Candidates are taken from 9 crystals that contain oxygen and calculated one by one with the unnamed plane-wave code at the r2SCAN level, until one has a density within 0.1 g/cm³ of 8.4 g/cm³. Mean atomic mass is already known for each candidate:

\begin{tabular}{lr}
\hline
candidate & mean atomic mass (u) \\
\hline
SrCaHf2O6 (Cmmm) & 58 \\
Ti2AlCuO6 (R3) & 28 \\
TiTaO4 (I4\_1md) & 49 \\
Pb4Bi2O (I4/mmm) & 180 \\
In3O4 (Fd-3m) & 58 \\
MnSO4 (Cmcm) & 25 \\
Ba3Ca3AlBiO2 (P-4m2) & 80 \\
KNbO3 (Amm2) & 36 \\
IrWO5 (Amm2) & 65 \\
\hline
\end{tabular}

Among crystals that contain oxygen, a higher mean atomic mass has mostly gone with a higher density in earlier results, and the search uses this.

For MnSO4, the first candidate, the calculation gives 3.5 g/cm³. This is too low, so a crystal with a higher mean atomic mass is next: Pb4Bi2O, with 180 u. It gives 10.2 g/cm³. The result exceeds the target. The next choice, IrWO5, has a lower mean atomic mass of 65 u and gives 8.3 g/cm³. This crystal is the one that was looked for.